# Searching crystals that contain gallium for a given effective electron mass

Take 8 crystals that contain gallium. We're looking for an effective electron mass of 0.11 mₑ, to within 0.01 mₑ. We compute one candidate at a time, with MS2 in GPAW. The table below shows the band gap for each candidate. We have these from earlier calculations.

| candidate | band gap (eV) |
|---|---|
| Al2GaAs3 (P3m1) | 1.57 |
| Ga4SeC2S (I-4) | 1.67 |
| AlGaCdTe4 (I-4) | 1.74 |
| LiGaC (P6_3/mmc) | 1.37 |
| AlGaAg2Te4 (I-4) | 1.04 |
| GaAs (zinc blende) | 0.85 |
| GaAlN2 (P-4m2) | 2.88 |
| GaAlP2 (P3m1) | 1.96 |

We look at earlier results for crystals that contain gallium. Those with a larger band gap mostly show a larger effective electron mass. So we choose with that in mind.

The first run is GaAlP2, and it gives 0.36 mₑ. Too high. So next we want a smaller band gap. That's AlGaAg2Te4, at 1.04 eV. It gives 0.10 mₑ. This crystal fits. The search ends here.